Among 9 sheets that contain arsenic, we look for an electron affinity of 2.8 eV within 0.1 eV, running HSE06 calculations in VASP for one candidate at a time. Before these calculations, PBE relaxes all crystal structures.

The table shows the band gap of every candidate, taken from earlier calculations.

| candidate | band gap (eV) |
|---|---|
| AsN | 2.9 |
| As2S3 | 3.3 |
| GeAs | 2.1 |
| BiAs3Te4Se2 | 1.0 |
| SbAsN2 | 2.7 |
| SiAs | 2.4 |
| As2Se3 | 2.6 |
| AsI3 | 2.9 |
| As4Se5S | 2.7 |

For sheets that contain arsenic, earlier results show that the electron affinity mostly falls as the band gap rises, with a larger band gap giving a smaller electron affinity. This steers the search. The search begins with GeAs. Its electron affinity is 3.5 eV. Too high. We therefore turn to AsN, whose band gap is larger at 2.9 eV, and obtain 2.9 eV. This crystal is the one the search looks for, so it ends here.